# Searching crystals that contain magnesium for a given minimum direct gap

So we have 11 crystals that contain magnesium to pick from. Target minimum direct gap: 0.6 eV, tolerance 0.1 eV. Calculations are WC in SIESTA 5.4.2, one crystal at a time.

The table lists the mean atomic mass for each candidate. We have those numbers already.

| candidate | mean atomic mass (u) |
|---|---|
| MgZn2Cd2S5 (R3m) | 54.0 |
| MgIn2S4 (spinel) | 54.6 |
| MgCdS2 (P3m1) | 50.2 |
| Mg2GeSnO6 (C2/m) | 33.6 |
| MgCdTe2 (I-42d) | 98.0 |
| Mg2Cd3Te5 (R3m) | 102.4 |
| KMg2ScF8 (Cm) | 23.7 |
| Mg3BeO4 (I-42m) | 18.2 |
| Mg3CdO4 (Cm) | 31.2 |
| MgZn3O4 (Amm2) | 35.6 |
| CaMg2BiP (P3m1) | 65.7 |

Earlier results for crystals that contain magnesium show a pattern. Those with a higher mean atomic mass mostly have a smaller minimum direct gap. We use that to pick the next candidate. First candidate: Mg3CdO4. Result: 1.8 eV. That's above the target. We go for a higher mean atomic mass: MgIn2S4, with 54.6 u. Result: 1.7 eV. Above target. Next is CaMg2BiP, whose mean atomic mass is higher, at 65.7 u. We get 0.6 eV. That matches 0.6 eV. This is the one. It took three runs.